We run UPET with PET-OMAD-S at several values of the pressure until the volume per atom of Al2In (I4/mmm) lies within 0.10 Å³ of 18.29 Å³. We restrict the calculations to the settings 0, 4, 8 and 12 GPa, since the setup admits no others.

Starting at 8 GPa, we find 17.45 Å³. So far the value is too low. We know that pressure lowers the volume per atom. The next run therefore uses 4 GPa and returns 18.26 Å³. This lies within the tolerance, and the search ends after two runs.